The question was which of 10 crystals of space group Cm had a formation energy of −0.55 eV/atom, within 0.09 eV/atom. The formation energy was calculated with PBE in SIESTA 5.4.2, one candidate at a time.

Previous calculations supplied the volume per atom of all candidates, which are set out in the following table.

```
candidate       volume per atom (Å³)
Cd3HgS4                         26.5
Al3GaSb3N                       24.4
CoNiPdRuSi8                     14.5
Mg7ZnTeSeS6                     24.9
Sc2AlInO6                       12.8
Nb4C4N                          12.1
ScBiO3                          14.4
Cd2FeAgTe4                      33.4
Al5In3Sb4As2P2                  28.3
TiTa2NbC4                       11.0
```

Among crystals of space group Cm, a larger volume per atom had mostly gone with a higher formation energy in earlier results. The choice of candidates followed this trend.

A first calculation, for TiTa2NbC4, gave a formation energy of −0.77 eV/atom. The result fell short of the target, and a candidate with a larger volume per atom was chosen, Sc2AlInO6 at 12.8 Å³. This gave −2.92 eV/atom. For Sc2AlInO6, the value moved away from the target rather than toward it. This showed that the volume per atom did not decide everything, and the search was continued. As the value was below the target, Cd2FeAgTe4 was calculated next, having a larger volume per atom, 33.4 Å³. It gave −0.08 eV/atom. A straight line through the two most recent results met the target at a volume per atom of about 30.0 Å³. Since Al5In3Sb4As2P2 came nearest with 28.3 Å³, it was taken next and gave −0.25 eV/atom. The value lay above the target. The next candidate therefore had a smaller volume per atom: Cd3HgS4, with 26.5 Å³, which gave −0.60 eV/atom. This crystal was therefore the one sought, and the search ended after five runs.